Which of 14 crystals of space group P4/mmm has a formation energy of -1.5259 eV/atom, within 0.1000 eV/atom? We calculate the formation energy for one candidate at a time with r2SCAN in the unnamed code.

The table below shows the volume per atom of each candidate, as found in earlier calculations.

```
candidate  volume per atom (Å³)
KNaTa2O6                   12.5
La2YAl3O9                  10.6
ZnNiCu2                    11.5
Pt5Si3Ge2                  15.2
WMoSe6                     29.7
TiAl3                      16.1
MgHgS2                     19.6
TaAlPt2                    15.2
TiNb3                      17.8
Nb2RuMo                    16.2
NbWSi4                     14.0
SrCaNb2O6                  13.0
Li4Cd2CS2                  15.6
Zn2CdCu                    14.9
```

Earlier results on crystals of space group P4/mmm show volume per atom and formation energy rising together in most cases. So a larger volume per atom points to a higher formation energy.

The first calculation, for Zn2CdCu, gives a formation energy of 0.0140 eV/atom.

Since the value is too high, the next candidate has a smaller volume per atom. That is La2YAl3O9, with 10.6 Å³. Its result is -3.5838 eV/atom.

With a straight line through the last two results, we expect the target near a volume per atom of 13.1 Å³. We take SrCaNb2O6 (13.0 Å³) and get -3.0305 eV/atom.

Since the value is too low, the next candidate has a larger volume per atom. That is NbWSi4, with 14.0 Å³. Its result is -0.3741 eV/atom.

The search stopped after four runs without a match. The guiding rule and the results place the wanted volume per atom between 13.0 Å³ and 14.0 Å³. No untried crystal lies in this interval. The closest value, -0.3741 eV/atom, belonged to NbWSi4.